To find a crystal with an elastic constant C11 of 570.7 GPa (within 20.0 GPa) among 12 crystals of two elements, I ran r2SCAN+D3(BJ)-ATM calculations in the unnamed code, one candidate after another. Earlier calculations already give us the mean nearest-neighbour distance for every candidate, listed here:

| candidate | structure | mean nearest-neighbour distance (Å) |
|---|---|---|
| InP | zinc blende | 2.5484 |
| MgTe | rock salt | 2.9578 |
| AlP | wurtzite | 2.3624 |
| SnO | P4/nmm | 2.2180 |
| AlAs | wurtzite | 2.4476 |
| GaTe | P6_3/mmc | 2.5465 |
| RuSe2 | Pa-3 | 2.4718 |
| ZrC | rock salt | 2.3504 |
| ZrN | rock salt | 2.2883 |
| InAs | zinc blende | 2.6347 |
| ZnCl2 | R-3m | 2.4564 |
| InSb | zinc blende | 2.8260 |

I chose candidates with one trend in mind: in earlier results for crystals of two elements, those with a larger mean nearest-neighbour distance tend to have a lower elastic constant C11. I started with AlP, which came out at 166.5 GPa. Too low, so I moved to a crystal with a smaller mean nearest-neighbour distance, namely ZrN (2.2883 Å), which gave 569.6 GPa. This crystal fits the target, so no further candidates needed checking.